Here the goal is a band gap of 0.78 eV, to within 0.10 eV, and the candidates are 12 films that contain calcium. Using PBEsol in Quantum ESPRESSO, we calculate them one at a time. From previous calculations, the candidates have these values of mean nearest-neighbour distance:

```
candidate        crystal structure                    film  mean nearest-neighbour distance (Å)
SrCaPBr(110)                P4/mmm                   6.1 Å                                 2.92
Ca2LiMgSi2(010)                  –  9 Å, Li at the surface                                 2.78
BaCa2As2(100)               Cmc2_1                   4.6 Å                                 2.92
CaAl2O4(010)                P2_1/m                   3.8 Å                                 1.92
CaPd2Ge2(100)               I4/mmm                   4.3 Å                                 2.53
CaC2(110)                   I4/mmm                   8.1 Å                                 1.69
BaCaSi2(001)                     –  8 Å, Ba at the surface                                 2.73
Ba2CaB2O6(100)                C2/m                   4.2 Å                                 1.70
CaIn2P2(11-20)            P6_3/mmc                   6.0 Å                                 2.56
CaHgI2F2(11-20)               R-3m                   3.9 Å                                 2.39
CaLaAlO4(100)                 I4mm                   5.6 Å                                 2.01
CaSi2(11-20)             CdI2 type                   7.8 Å                                 2.62
```

Among films that contain calcium, a larger mean nearest-neighbour distance has mostly gone together with a smaller band gap in earlier results. That helps decide which candidate to try.

1. The first candidate is CaHgI2F2(11-20), with a band gap of 2.75 eV.
2. That is too high, so the next pick has a larger mean nearest-neighbour distance: BaCa2As2(100), at 2.92 Å. It gives 0.79 eV.

That matches the target of 0.78 eV, so this crystal is the one the search was after.